We look for a crystal with a Fermi velocity of 8.9 ×10⁵ m/s, allowing 0.1 ×10⁵ m/s, among 13 crystals of the Cu3Au type. One candidate at a time is calculated with r2SCAN in VASP. The crystal structures were relaxed beforehand with PBE, a different method from the one used for the values here.

Before the search begins, the mean atomic mass is already available for every candidate, as shown below.

\begin{tabular}{lr}
\hline
candidate & mean atomic mass (u) \\
\hline
AlCo3 & 50.95 \\
Mn3Ni & 55.88 \\
FeCo3 & 58.16 \\
Zr3Al & 75.16 \\
Au3Pd & 174.33 \\
Co3Ag & 71.17 \\
Fe3Ni & 56.56 \\
FePd3 & 93.78 \\
ScPt3 & 157.55 \\
NiPt3 & 160.98 \\
Co3Rh & 69.93 \\
NiW3 & 152.55 \\
FeNi3 & 57.98 \\
\hline
\end{tabular}

To choose among the candidates, we use what earlier results for crystals of the Cu3Au type show: a higher mean atomic mass mostly comes with a higher Fermi velocity.

For FeNi3, the first candidate, the calculated Fermi velocity is 3.8 ×10⁵ m/s. Because this is too low, we try Au3Pd, which has a higher mean atomic mass (174.33 u), and obtain 8.9 ×10⁵ m/s. That is within the tolerance of the target, and this crystal is the one we wanted.